On the share of Al replaced by Sc at which AlN (zinc blende) attains a prescribed Young's modulus

For AlN (zinc blende), the aim is a Young's modulus of 132.2 GPa, within 6.0 GPa, and the quantity to be varied is the share of Al replaced by Sc. The calculations were carried out at the HSE06 level in the unnamed code. Calculations are, however, available only at 0, 25, 50, 75 and 100 %, so the answer must be drawn from these settings alone.

We begin at 0 %, which gives 324.0 GPa. 25 % is taken next, because the first run, made at the outermost setting, returned a value that was too high and so left only one direction open. The value at 25 % is 231.1 GPa. A linear estimate from the last two points places the target near 52 %, so the next run is at 50 %, the closest setting available. It gives 176.7 GPa. On a linear estimate, the target should be met at approximately 70 %. The closest setting on offer is 75 %, and there the result is 151.0 GPa. Drawing a straight line through the two most recent results, one expects the target at roughly 93 %. At 100 %, the nearest available setting, the value is 136.2 GPa. This falls within the tolerance, and the search concludes after five runs.